Which pressure gives ReMoS4 (P-6m2) a density of states near the Fermi level of 0.48 states/eV per atom? The tolerance is 0.01 states/eV per atom. Runs with LDA in Quantum ESPRESSO settle this. The structures used here come from an earlier relaxation with PBE+D3(BJ). Only the settings 0, 1, 2 and 4 GPa are available for runs.

The first run, at 0 GPa, gives 0.56 states/eV per atom. The first setting tried was the outermost one available. The value it produced was too high. Only one direction is left open. The next run uses 2 GPa and returns 0.51 states/eV per atom.

The last two runs define a straight line. It meets the target at about 3.2 GPa. At 4 GPa, the nearest setting, the value is 0.48 states/eV per atom. The tolerance is met. The search is complete after three runs.